## Choosing the share of Te replaced by Se that gives WTe2 (single layer) a target in-plane Young's modulus

The aim is to find the share of Te replaced by Se at which the in-plane Young's modulus of WTe2 (single layer) reaches 92.8 N/m within 0.8 N/m. Each run uses r2SCAN in the unnamed plane-wave code. Only the settings 0, 16.7, 66.7, 83.3 and 100 % are available for calculation.

Starting at 83.3 %, the result is 117.0 N/m. This is above the target. Since one run gives no direction, a second is made at 16.7 %. The result is 95.4 N/m. The last step went the right way but not far enough. The next run, further on at 0 %, gives 91.3 N/m. The settings 0 % and 16.7 % are neighbours among those available. The target of 92.8 N/m lies between their results. Neither result is within the tolerance. The closer one comes from 0 %, with 91.3 N/m. A straight line between the two results reaches the target at about 6 %.